# Finding the share of Ni replaced by Pd that gives NiGe (Pnma) a wanted volume per atom

We want to find the share of Ni replaced by Pd at which NiGe (Pnma) attains a volume per atom of 14.74 Å³, to within 0.10 Å³. This is done with a series of calculations using r2SCAN in the unnamed code. For this question we are restricted to runs at 0, 25, 50, 75 and 100 %.

The search opens with a run at 100 %, and the result is 16.14 Å³.

The first run already used a setting at one end of the available range, and its value came out too high. Only settings on one side of it are therefore left to try, so the search moves on to 50 %, which gives 14.80 Å³. The result is close enough to the target value of 14.74 Å³ to fall within the tolerance, and the search is complete after two runs.